This section determines the pressure at which the lattice parameter c of W2CO (Cc) reaches 5.907 Å, within 0.002 Å. The question is answered by calculations with PBE in the unnamed plane-wave code. Only the settings 0, 2, 4 and 6 GPa are accessible to calculation.

The starting point is 0 GPa, which gives 5.918 Å. The result so far is too high. The relation that pressure usually shortens the lattice parameters determines the side on which the search continues, and the calculation at 4 GPa yields 5.898 Å.

A straight line through the last two runs reaches the target at about 2.2 GPa. The nearest available setting is 2 GPa, which gives 5.907 Å. The value falls within the accepted tolerance, which brings the search to an end after three runs.